# Searching films that contain phosphorus for a crystal with a target ionisation energy

Goal: an ionisation energy of 5.17 eV (tolerance 0.06 eV) among 17 films that contain phosphorus. Method: PBE in VASP, one candidate per run.

Earlier calculations provide the band gap for all candidates. I list them here.

| candidate | crystal structure | film | band gap (eV) |
|---|---|---|---|
| Al3GaSb2P2(11-20) | R3m | 10.4 Å | 0.628 |
| Li3PS4(100) | I-42m | 5.6 Å | 2.682 |
| Mg4PBr5(10-10) | P-62m | 6.8 Å | 2.475 |
| MgSiP2(010) | Pna2_1 | 8.1 Å | 1.596 |
| Al4Bi2SbP(11-20) | P3m1 | 6.5 Å | 0.329 |
| Al6Ga4As5P5(100) | – | 8 Å, P at the surface | 1.261 |
| Li3P(11-20) | P6_3/mmc | 10.6 Å | 0.954 |
| Ga4InP5(100) | Imm2 | 7.9 Å | 1.322 |
| In2PN(11-20) | P3m1 | 9.7 Å | 0.323 |
| Al2In3As4P(11-20) | R3m | 8.4 Å | 1.181 |
| GaP(11-20) | R-3m | 3.9 Å | 0.718 |
| Al3B2As3P2(11-20) | R3m | 7.5 Å | 0.812 |
| In5As3P2(11-20) | R3m | 8.6 Å | 0.945 |
| Ga3AsP2(010) | Imm2 | 17.8 Å | 0.970 |
| In3AsPN(11-20) | P3m1 | 4.0 Å | 1.424 |
| Ba3ZnP2S(110) | P4/mmm | 6.6 Å | 0.757 |
| Ga2AsP(11-20) | P3m1 | 5.9 Å | 0.948 |

For films that contain phosphorus, earlier results show that a larger band gap mostly goes with a higher ionisation energy, and I choose the next candidate on that basis. I began with Li3PS4(100), whose ionisation energy I calculated as 5.72 eV. Since the value exceeds the target, I took Mg4PBr5(10-10), whose band gap is smaller at 2.475 eV. The result was 5.77 eV. The result for Mg4PBr5(10-10) moved away from the target, against the rule of thumb, so band gap alone does not settle the matter. I continued the search. Since the value exceeds the target, I took MgSiP2(010), whose band gap is smaller at 1.596 eV. The result was 5.59 eV. To bring the value down, I picked Al2In3As4P(11-20), with a smaller band gap (1.181 eV), and got 5.14 eV. This crystal is the one I was looking for.